Which of 14 crystals of space group P-43m has a band gap of 2.95 eV, within 0.20 eV? The band gap is calculated with HSE06@PBE in GPAW, one candidate at a time. All calculations start from structures relaxed with PBEsol.

The table lists the mean atomic mass of each candidate, which is already known.

| candidate | mean atomic mass (u) |
|---|---|
| SrLiAl3P4 | 33.27 |
| YGa3N4 | 44.26 |
| Li4Zn4SbP3 | 42.00 |
| NbAg3S4 | 68.09 |
| Zn3CdO4 | 46.57 |
| Zn4Te3S | 84.55 |
| LiBF4 | 15.62 |
| Cs4SnS4 | 86.51 |
| Na3Li5O4 | 13.97 |
| K4SnTe4 | 87.28 |
| Zr3GeO8 | 39.52 |
| Zn3CdTe4 | 102.37 |
| Zr3HfSe8 | 90.33 |
| AlIn3N4 | 53.43 |

Guiding the choice here is a trend from earlier results for crystals of space group P-43m, in which a higher mean atomic mass mostly comes with a smaller band gap.

For the first candidate, K4SnTe4, the result is 1.52 eV.

Too low. Next comes NbAg3S4, whose mean atomic mass is lower at 68.09 u, and it gives 2.85 eV.

This is within the tolerance of the target, so this crystal is the one sought.